**Finding the biaxial strain in the (010) plane that gives W6Mo (Fmmm) a wanted in-plane stress**

Our aim is to tune the biaxial strain in the (010) plane until the in-plane stress of W6Mo (Fmmm) equals 4.358 GPa within 1.000 GPa, with every step computed using PBE in SIESTA 5.4.2. The calculations, however, can only be carried out at -2, -1, +1 and +2 %, and at no other settings.

Starting at -2 %, we obtain -11.732 GPa. The result up to this point is too low. It is known that more stretching needs more tensile stress, so the setting has to be shifted accordingly, and with -1 % the calculation gives -5.711 GPa. The linear estimate based on the two most recent runs is about +0.7 %. Since +1 % is the nearest setting available, we calculate there and find 4.901 GPa. That is within the tolerance around the target of 4.358 GPa, which brings the search to an end.